The task here is to find the biaxial strain in the (10-10) plane at which the volume per atom of ZnTe (P6_422) comes to 24.83 Å³, within 0.04 Å³. We answer it by calculation with PBEsol in Quantum ESPRESSO 7.5. Only a discrete set of settings can be examined here, namely -3, -2, -1 and 0 %.

Starting at 0 %, we find 25.11 Å³. The value so far is too high. Since stretching a crystal usually gives it more volume, the next setting lies on the side that corrects this, and it is -1 %. It gives 24.82 Å³. This lies within the tolerance of the target, so the search ends after two runs. Between the runs, interpolation puts the point where the value is exactly 24.83 Å³ at about -0.97 %.